Finding the biaxial strain in the (001) plane at which MnSO4 (Cmcm) reaches a target maximum zone-centre phonon frequency without LO shift

Calculations at the r2SCAN level in the unnamed code were used to locate the biaxial strain in the (001) plane at which MnSO4 (Cmcm) attains a maximum zone-centre phonon frequency without LO shift of 1241 cm⁻¹, to within 1 cm⁻¹. Runs can be carried out only at -3.6, -2.4, -1.2 and 0 %, with no intermediate settings.

We began at 0 %, which yields 1233 cm⁻¹.

With the first run placed at one end of the range of settings and its result too low, all remaining candidates lie on a single side. Among them, -1.2 % comes next, and it gives 1241 cm⁻¹. The value is within the tolerance, which ends the search.